This search concerns Y4MgZnS8 (F-43m). We want its mean nearest-neighbour distance to come to 2.543 Å, within 0.001 Å, by choosing the strain along [111] under uniaxial stress. Each setting is calculated with MACE-MPA-0 in MACE. Only a fixed set of settings is available. These are -0.75, 0, +0.75 and +1.5 %.

The first setting tried is 0 %. It yields 2.540 Å. The result so far is too low. We know that stretching a crystal usually moves its atoms apart. So the next run uses +1.5 %. It gives 2.546 Å. Draw a straight line through the last two results. It meets the target near +0.75 %. The closest setting we can use is +0.75 %, which gives 2.543 Å. The result agrees with 2.543 Å within the tolerance. The search ends after three runs.